# Target work function among films that contain carbon

Which of 10 films that contain carbon has a work function of 4.786 eV, within 0.080 eV? The work function is calculated with r2SCAN in VASP 6.6.1, one candidate at a time. Previously calculated values of mean nearest-neighbour distance are as follows.

| candidate | crystal structure | film | mean nearest-neighbour distance (Å) |
|---|---|---|---|
| RuC2(100) | Pmmn | 6.4 Å | 1.63 |
| Ti2CN(010) | Cmmm | 17.0 Å | 2.10 |
| NbSiC2(11-20) | R3m | 9.6 Å | 1.91 |
| TiTa2C3(001) | Immm | 18.7 Å | 2.17 |
| TaNb2CN2(110) | I4mm | 8.8 Å | 2.14 |
| MoSiC2(11-20) | R3m | 4.6 Å | 1.87 |
| SrHfB2C2(11-20) | P-3m1 | 7.4 Å | 1.98 |
| Hf2TaC3(010) | Immm | 9.1 Å | 2.21 |
| Y2C(11-20) | R-3m | 10.7 Å | 2.34 |
| Hf4NbC3N2(010) | Imm2 | 6.8 Å | 2.20 |

The choice of candidates follows a trend seen in earlier results for films that contain carbon, where a larger mean nearest-neighbour distance mostly goes with a smaller work function. For NbSiC2(11-20), the first candidate, the work function comes out as 3.930 eV. With the result too low, the search turns to a smaller mean nearest-neighbour distance. RuC2(100), with 1.63 Å, gives 4.747 eV. This matches the target within the tolerance, so this crystal is the one sought.